# Finding the biaxial strain in the (100) plane that gives Si2GeO6 (C222) a target band gap

The task was to determine at which biaxial strain in the (100) plane Si2GeO6 (C222) has a band gap of 4.874 eV to within 0.020 eV. I answered it with r2SCAN runs in VASP 6.6.1. All structures used here had first been relaxed with PBEsol. I can only run calculations at the following settings: -2, -1, 0, +1 and +2 %.

The first run, at 0 %, gave 5.112 eV. With the value too high and only one run done, I chose -2 % as a probe. It gave 5.190 eV. That moved away from the target. I turned to the other side and tried +1 %, which gave 5.011 eV. I continued in the same direction to +2 %, since the previous step had not gone far enough. It gave 4.885 eV. The result lies within the tolerance of the target, so no further runs are needed.